## A screen of crystals of the CsCl type for a desired Debye temperature

This section seeks, among 14 crystals of the CsCl type, a crystal whose Debye temperature equals 224.68 K to within 20.00 K, with each candidate calculated in turn using MACE-MPA-0 as implemented in MACE 0.3.16.

As a starting point, the table below collects the volume per atom of each candidate, as obtained in earlier calculations.

| candidate | volume per atom (Å³) |
|---|---|
| ZrRh | 18.03 |
| GaCo | 11.97 |
| LiHg | 18.48 |
| LuMg | 26.01 |
| MgRh | 15.40 |
| FeRu | 13.02 |
| FeCo | 11.66 |
| TiRu | 14.56 |
| LaHg | 30.13 |
| LiPb | 22.85 |
| AlFe | 11.67 |
| HfCo | 15.60 |
| HfOs | 17.23 |
| CoGe | 11.93 |

Among crystals of the CsCl type, a larger volume per atom has mostly gone together with a lower Debye temperature in earlier results, which provides a guide for the search.

The first crystal calculated is GaCo, which gives 425.98 K.

Because the value exceeds the target, LiHg is tried next, since its volume per atom of 18.48 Å³ is larger. It returns 173.54 K.

A linear estimate based on the last two results suggests a volume per atom of about 17.16 Å³. Of the remaining crystals, HfOs (17.23 Å³) lies nearest to this, and its result is 328.14 K.

A linear estimate from the two latest results gives a volume per atom of about 18.07 Å³ for the target, and ZrRh, which at 18.03 Å³ comes nearest among the remaining crystals, gives 239.34 K.

This crystal is therefore the one that was sought, and the search ends here.